### Finding the strain along [010] under uniaxial stress at which NbRuO4 (Cmmm) reaches a target transverse strain

Calculations with PBEsol in Quantum ESPRESSO are used to determine the strain along [010] under uniaxial stress at which the transverse strain of NbRuO4 (Cmmm) equals 0.424 %, within a tolerance of 0.040 %. Each run must use one of the following settings: -2.4, -1.2, +1.2 and +2.4 %.

At +1.2 %, the calculation yields −0.191 %.

It is known that a crystal that is stretched in one direction usually shrinks across it. With the present value too low, the search therefore continues with −2.4 %, and the result is 0.424 %.

With this value the target of 0.424 % is met within the tolerance, and the search is finished.